This section finds the pressure at which ErGa3 (Cu3Au type) has a density of 9.6 g/cm³, within 0.1 g/cm³. The runs use PBEsol in VASP. The calculations cover only the settings 0, 5, 10 and 15 GPa.

At 0 GPa, the first run gives 8.6 g/cm³. The result so far is too low. Since pressure raises the density, the next setting is 5 GPa. It gives 9.2 g/cm³. A straight line through the last two points crosses the target at about 8.3 GPa. The run at 10 GPa, the nearest setting, gives 9.6 g/cm³. With this, the target is reached. Three runs were needed in total.